Which of 10 crystals of space group Cmm2 that contain tin has a lattice parameter a of 8.0243 Å, within 0.0700 Å? The lattice parameter a is calculated for one candidate at a time with PBEsol in the unnamed code. Known values of mean atomic mass for the candidates are listed in the following table.

```json
[
  {"candidate": "Ti2SiSnO8", "mean atomic mass (u)": 30.9},
  {"candidate": "Ba3Ti2SnO9", "mean atomic mass (u)": 51.4},
  {"candidate": "Si5GeSn2", "mean atomic mass (u)": 56.3},
  {"candidate": "HfSiGeSnO8", "mean atomic mass (u)": 43.8},
  {"candidate": "SiGeSn2O8", "mean atomic mass (u)": 38.8},
  {"candidate": "SiSnPb2O8", "mean atomic mass (u)": 57.4},
  {"candidate": "Si5Sn2Pb", "mean atomic mass (u)": 73.1},
  {"candidate": "Hf2SiSnO8", "mean atomic mass (u)": 52.6},
  {"candidate": "Si5Sn2C", "mean atomic mass (u)": 48.7},
  {"candidate": "Zr2SiSnO8", "mean atomic mass (u)": 38.1}
]
```

For crystals of space group Cmm2 that contain tin, previous results indicate that the lattice parameter a is mostly larger where the mean atomic mass is higher. The choice of candidates is guided accordingly.

SiGeSn2O8 is calculated first. Its lattice parameter a is 6.4058 Å. The result is too low, so a crystal with a higher mean atomic mass is taken next: Si5GeSn2, with a mean atomic mass of 56.3 u. It gives 8.0731 Å. With this result inside the tolerance, the crystal is identified and the search stops.